The task is to find the biaxial strain in the (001) plane giving CoNi3Si3Ge (Pm) a density of 6.631 g/cm³, to within 0.010 g/cm³. Runs are done with MACE-MPA-0 in MACE 0.3.16. The available settings are limited to -1, 0, +1 and +2 %.

Starting at -1 % gives 6.658 g/cm³. So far the result is too high, and stretching a crystal usually lowers its density. The search therefore moves to +1 %, giving 6.533 g/cm³. With the target between -1 % and +1 %, the next run is at 0 %, which gives 6.595 g/cm³. The search ends without a match. Between the neighbouring settings -1 % and 0 % the result crosses 6.631 g/cm³, but neither falls within tolerance. -1 % comes closest, with 6.658 g/cm³, and a straight line between the two gives about -0.6 %.